Target surface energy 1.68 J/m², tolerance 0.09 J/m², among 14 films that contain manganese. Calculations one candidate at a time, PBE in GPAW. Mean nearest-neighbour distance of each candidate, from earlier calculations:

```
candidate       crystal structure    film  mean nearest-neighbour distance (Å)
MnAlNiPd(110)                P4mm   4.2 Å                                 2.47
MnTe(11-20)             NiAs type   8.4 Å                                 2.76
MnNi2Sn(110)              Heusler   8.6 Å                                 2.54
MnBi(10-10)             NiAs type   3.7 Å                                 2.80
MnCoP(010)                   Pnma   3.4 Å                                 2.28
Mn3Sn(0001)              P6_3/mmc   4.3 Å                                 2.65
MnS2(001)                    Pa-3  11.0 Å                                 2.25
MnFe2Co(110)                 P4mm   6.0 Å                                 2.41
RbMnBr3(10-10)           P6_3/mmc  19.8 Å                                 2.89
MnCu5(001)                   P2/m   6.3 Å                                 2.58
LaMn2Si2(101)              I4/mmm   3.8 Å                                 2.50
MnGaGe(001)                P4/nmm  17.6 Å                                 2.58
MnGeSn(100)                P4/nmm   4.3 Å                                 2.65
NbMnB2(010)                  Amm2   9.6 Å                                 2.00
```

The choice of candidate relies on earlier results for films that contain manganese, in which a larger mean nearest-neighbour distance mostly came with a lower surface energy. For MnNi2Sn(110), calculated first, the result is 1.23 J/m². A smaller mean nearest-neighbour distance should raise the result. Candidate MnFe2Co(110) (2.41 Å) gives 2.57 J/m². From a linear estimate the target lies at a mean nearest-neighbour distance of about 2.50 Å. LaMn2Si2(101), with 2.50 Å, comes nearest of those left and gives 1.72 J/m². The target was 1.68 J/m², and this crystal meets it. Search stopped after three runs.